Which of these 13 crystals of three elements has a transverse speed of sound of 2.01 km/s, within 0.07 km/s? To find out, I calculate the transverse speed of sound for one candidate at a time with MACE-MPA-0 in MACE. From earlier calculations, the mean nearest-neighbour distance of each candidate is already known. Here they are:

```
candidate         mean nearest-neighbour distance (Å)
ThLaZn4 (Pmma)                                  2.844
MgMnSe2 (R3m)                                   2.573
TiTaMo2 (P2/m)                                  2.715
InAg7O4 (C2/m)                                  2.106
HfGeO4 (P4/nbm)                                 1.873
Sc3BBi (Pm-3m)                                  2.533
CdZnS2 (R3m)                                    2.410
NiIrSi2 (Pmc2_1)                                2.333
Sc2HfO5 (Cmc2_1)                                2.048
Cu3AgPt2 (Pm)                                   2.628
GeSnC3 (R3m)                                    1.928
Zr5As3C2 (R-3m)                                 2.529
NiCu5O8 (R-3m)                                  1.946
```

The choice was guided by earlier results for crystals of three elements, where those with a larger mean nearest-neighbour distance mostly had a lower transverse speed of sound.

Starting with GeSnC3, the result was 2.96 km/s. The result lies above the target. The next candidate was NiIrSi2, with a larger mean nearest-neighbour distance of 2.333 Å, and it gave 2.81 km/s. The value is too high, so the next choice was Cu3AgPt2, whose mean nearest-neighbour distance is larger at 2.628 Å. It came out at 2.03 km/s. With 2.03 km/s, Cu3AgPt2 meets the target of 2.01 km/s. In all, this took three runs.